Search over the pressure for a specified volume per atom in ScInGe2Te5 (P3m1)

For ScInGe2Te5 (P3m1), we look for the pressure giving a volume per atom of 29.1 Å³, accepting results within 0.2 Å³. The calculations use optB88-vdW in CP2K. The workflow supports runs at the following settings only: 0, 1, 2 and 4 GPa.

We start at 0 GPa, which gives 30.8 Å³. Because pressure lowers the volume per atom and the current value is too high, the workflow selects 1 GPa as the next setting. It returns 29.8 Å³. Drawing a straight line through the two most recent points suggests about 1.7 GPa. The closest setting that can be used is 2 GPa, yielding 29.1 Å³. This meets the target of 29.1 Å³ within the tolerance, which concludes the search.

A complete list of the runs, in chronological order, is given below.

| pressure (GPa) | volume per atom (Å³) |
|---|---|
| 0 | 30.8 |
| 1 | 29.8 |
| 2 | 29.1 |